## Reaching a target lattice parameter c in Si (P6_3/mmc) by varying the pressure

Goal: a lattice parameter c of 6.3266 Å for Si (P6_3/mmc), within 0.0070 Å, by choosing the pressure. Method: SCC-DFTB, run in DFTB+ 25.1. Runs are available only at 0, 2, 4 and 8 GPa.

First run: at 4 GPa, the result is 6.2540 Å. So far the value is too low. We know that pressure usually shortens the lattice parameters. The search therefore moves to 2 GPa. The result is 6.2907 Å. Draw a straight line through the last two results. It meets the target near 0.0 GPa. We run the nearest setting, 0 GPa, and get 6.3303 Å. The target was 6.3266 Å. This result lies within the tolerance, so we stop after three runs.